Search among crystals of four elements for a given effective electron mass

Among 9 crystals of four elements, one with an effective electron mass of 0.625 mₑ, within 0.020 mₑ, is sought. The effective electron mass is obtained with r2SCAN in VASP 6.6.1, one candidate per run. The crystal structures were relaxed with PBE before these calculations.

The table lists the band gap of each candidate, taken from earlier calculations.

```
candidate            band gap (eV)
CuSbSO (R3m)                  0.80
MgCdSn2O6 (Cm)                1.73
Sn2Pb3Te3Se2 (I4mm)           0.33
Ge3PbSe3S (R3m)               0.57
Sr2TiPbO6 (P4/mmm)            0.57
K2SnI3Br3 (Fmm2)              0.73
MgSc6HfO12 (C2)               4.35
Ga2In3AsP4 (R3m)              0.73
Zr2TiSiO8 (P-4m2)             2.60
```

For crystals of four elements, earlier results link a larger band gap with a larger effective electron mass in most cases. Candidates are picked on that basis.

The first candidate is K2SnI3Br3, with an effective electron mass of 0.299 mₑ.

To bring the value up, Zr2TiSiO8 is calculated next, with a larger band gap of 2.60 eV. It yields 0.464 mₑ.

On a linear estimate, the target corresponds to a band gap of about 4.42 eV. Among the candidates not yet tried, MgSc6HfO12 is closest with 4.35 eV. Its result is 0.779 mₑ.

The search ends without a match. Judging from the results so far and the rule guiding the search, the wanted crystal should have a band gap between 2.60 eV and 4.35 eV, but none of the remaining candidates falls in that range. The closest result was that of MgSc6HfO12, at 0.779 mₑ.